## Finding the strain along [110] under uniaxial stress at which ZrO2 (P4_2/nmc) attains a chosen band gap

The aim here is to find at which strain along [110] under uniaxial stress the band gap of ZrO2 (P4_2/nmc) comes to 3.82 eV, within 0.02 eV. I answer this with PBEsol calculations in VASP 6.6.1. Calculations can be carried out only at the following settings: 0, +1.2, +2.4 and +3.6 %.

My first run used 0 % and gave a value of 3.98 eV. Starting from an extreme setting gave a value that was too high. With every remaining setting on one side, +2.4 % was tried next, and the result was 3.75 eV. The last two runs, joined by a straight line, point to about +1.7 %. At +1.2 %, the closest available setting, I obtained 3.87 eV. Neither +1.2 % nor +2.4 % brought the result within the tolerance, although these adjacent settings bracket the target of 3.82 eV. The best of the two is +1.2 %, at 3.87 eV. By linear interpolation, the target would be met at approximately +1.7 %.